At which thickness of a film with (100) faces does the minimum direct gap of SiGeN2O (P2_1) reach 3.04 eV, to within 0.01 eV? We answer this with LDA calculations in CP2K. All calculations start from structures relaxed with PBEsol. Runs are possible only at the following settings: 4.8, 9.6, 14.4 and 19.2 Å.

The first run, at 14.4 Å, gives 3.13 eV. Too high so far, and with one point the direction is unknown. The run at 19.2 Å gives 3.17 eV. The last step went the wrong way, so we turn to 9.6 Å, on the other side. It gives 3.04 eV. This meets the target of 3.04 eV within the tolerance, so no further runs are needed. In total the search took three runs.